## Exercise: choosing among crystals that contain calcium by heat capacity at 300 K

Problem: 11 crystals that contain calcium are candidates for a heat capacity at 300 K of 25.36 J/(K·mol of atoms), within 0.06 J/(K·mol of atoms). We calculate them one by one with LDA in VASP 6.6.1.

The candidates, with their known mean atomic mass:

| candidate | structure | mean atomic mass (u) |
|---|---|---|
| Ca2PI | R-3m | 59.5 |
| CaPd | CsCl type | 73.2 |
| CaO | rock salt | 28.0 |
| Ca2TeSe | P4/mmm | 71.7 |
| CaSe | rock salt | 59.5 |
| CaTe | rock salt | 83.8 |
| CaTl | CsCl type | 122.2 |
| CaLa | P4/mmm | 89.5 |
| CaHg | CsCl type | 120.3 |
| Ca2AsI | R-3m | 70.5 |
| CaCl2 | fluorite | 37.0 |

For crystals that contain calcium, earlier results show that those with a higher mean atomic mass mostly have a higher heat capacity at 300 K, so the choice follows mean atomic mass. Calculating CaTe first yields a heat capacity at 300 K of 24.49 J/(K·mol of atoms). This is too low, so a crystal with a higher mean atomic mass comes next: CaHg, with a mean atomic mass of 120.3 u. It gives 25.35 J/(K·mol of atoms). The search ends here: this crystal is the one sought, after two runs.